We want the thickness of a film with (10-10) faces at which MgTe (wurtzite) has an electron affinity of 3.21 eV, give or take 0.04 eV, and find it with LDA in GPAW 26.7.0. The geometries used here come from an earlier relaxation with PBE. The runs are restricted to 4, 8, 12 and 16 Å. No other settings can be used.

At 12 Å, the first value obtained is 3.87 eV. This is above the target. With only one point, the direction is not yet clear, so we try 16 Å next, which gives 3.93 eV.

Since the last step took the result further from the target, we go the other way to 8 Å. The result is 3.79 eV. The last step went the right way but not far enough, so the next run is at 4 Å, further on. It gives 3.20 eV. This meets the target of 3.21 eV within the tolerance, so no further runs are needed.